### Selecting from crystals that contain sulfur on the basis of band gap

Which of 12 crystals that contain sulfur has a band gap of 2.19 eV, within 0.10 eV? To answer this, the band gap is calculated candidate by candidate at the WC level using Elk 10.4.9. Structural relaxation was carried out beforehand at the HSE06 level. The mean atomic mass, already known for every candidate, is listed below.

| candidate | structure | mean atomic mass (u) |
|---|---|---|
| Mg6SeS5 | P-62m | 32 |
| SnSeS | I2_12_12_1 | 77 |
| CdS | wurtzite | 72 |
| Cd6SeS5 | P-62m | 76 |
| Mg3ZnS4 | P-43m | 33 |
| SnS2 | I-42d | 61 |
| AlAuS2 | I-42d | 72 |
| GaCuS2 | I-42d | 49 |
| Al2CuAuS4 | I-4 | 55 |
| Mg3ZnSe2S2 | Cmm2 | 45 |
| GaInCu2S4 | I-4 | 55 |
| CuInS2 | I-42d | 61 |

In the case of crystals that contain sulfur, earlier work shows that a higher mean atomic mass is largely associated with a smaller band gap, and the search is steered accordingly. We begin with Mg6SeS5, for which the band gap is 3.18 eV. The result is above the target, so GaCuS2, with a higher mean atomic mass of 49 u, is calculated next and gives 0.73 eV. The result is below the target, so Mg3ZnS4, with a lower mean atomic mass of 33 u, is calculated next and gives 2.79 eV. As this exceeds the target, a crystal with a higher mean atomic mass is chosen next: Mg3ZnSe2S2, with 45 u, which gives 2.24 eV. As this matches the target within the tolerance, the crystal sought has been found and the search terminates.